Using VASP with PBE+D3(BJ), I looked for the biaxial strain in the (0001) plane at which the strain normal to the plane of SnSe2 (CdI2 type) came to 2.82 %, allowing a deviation of 0.40 %. I was limited to runs at -3, -1.5, +1.5 and +3 %, so no intermediate settings were tried.

The starting point was -1.5 %, and the run there gave 1.59 %. Since a crystal that is stretched in a plane usually gets thinner across it and the current value was too low, the next run went to -3 %. That run gave 2.97 %. That was within the tolerance of the target, so the search stopped there.